For Ga2SiTe (P3m1), the volume per atom depends on the biaxial strain in the (0001) plane. The aim is to find the setting that gives 26.3 Å³ within a tolerance of 0.1 Å³, and PET-OMat-S+D3(BJ) calculations in UPET 0.3.1 are used for this. Calculations can be carried out at the following settings only: -1, 0, +1 and +2 %.

The search is begun at 0 %, where 25.5 Å³ is found. The next setting is fixed by the observation that stretching a crystal usually gives it more volume. As the present value is too low, the run is made at +2 %. It gives 26.4 Å³. Since this lies within the tolerance, no further run is needed.